Choosing the shear strain between [001] and [110] for a set Fermi velocity in Ca (fcc)

The task is to find the shear strain between [001] and [110] at which Ca (fcc) has a Fermi velocity of 3.58 ×10⁵ m/s, within 0.01 ×10⁵ m/s. The calculations use PBEsol in Elk 10.4.9. Results can be obtained at 0, +1.5, +3 and +4.5 % only.

The search starts at 0 %. The result is 3.52 ×10⁵ m/s.

The first run used a setting at one end of the range. Its value was too low. Only settings on one side remain. The next run uses +3 %. It gives 3.58 ×10⁵ m/s.

This lies within the tolerance. The search ends after two runs.